This section asks which share of As replaced by P gives CoNiAs2 (Pmma) a lattice parameter c of 6.0442 Å, within 0.0200 Å. Each run is a PET-OMat-S calculation in UPET. The choice is restricted to the settings 0, 25, 50, 75 and 100 %, since runs are possible at these values only.

A first calculation at 75 % yields 5.9639 Å. The value is below the target. One run alone cannot tell us the direction, so we try 50 % next and obtain 6.0397 Å. The result falls within the tolerance, which completes the search in two runs.